The task is to find, among 17 crystals of space group Immm, one whose density is 8.42 g/cm³ to within 0.30 g/cm³. Each candidate is calculated in turn with r2SCAN in VASP 6.6.1.

The table below lists the mean atomic mass of each candidate, which is already known.

```
candidate   mean atomic mass (u)
ZrHf4N5                    87.52
Sc2InB2N5                  29.64
Sc2Al2InN5                 32.87
Mg5Zn2Se7                  57.51
Mg5Zn2O7                   26.02
GaSnF5                     40.49
Mg5Zn2S7                   34.05
Zr4TiN5                    48.28
Sc2Ga2InN5                 41.42
Ti2NbN3                    38.44
TaNb2C3                    67.13
Pb5Se4S                   138.39
Hf2GeSnO8                  56.36
Ca2PdO3                    39.10
InTe                      121.21
AlMo3                      78.71
RbK2Cl3                    45.00
```

Earlier results for crystals of space group Immm suggest a trend: a higher mean atomic mass usually comes with a higher density. The choice of candidates follows this trend. We begin with Mg5Zn2O7, which gives 4.60 g/cm³. That is too low, so we turn to a crystal with a higher mean atomic mass: AlMo3, with 78.71 u. It gives 8.49 g/cm³. This result agrees with 8.42 g/cm³ within the tolerance, and the search ends with this crystal after two runs.